**Finding the right pressure for the density of Si3Ge5 (P3m1)**

We looked for the pressure that brings the density of Si3Ge5 (P3m1) to 4.22 g/cm³, with a tolerance of 0.01 g/cm³, using PBE in VASP 6.6.1. The runs were limited to 0, 0.5, 1, 1.5 and 2 GPa, so no other settings were available to us.

At 0 GPa, the result is 4.16 g/cm³.

Since pressure raises the density and our value was too low, it made sense to try 0.5 GPa next. That run gave 4.19 g/cm³.

The linear estimate from the last two runs is about 1.00 GPa. We used 1 GPa, the nearest available setting, which gives 4.22 g/cm³.

That lies within the tolerance of the target, so no more runs are needed.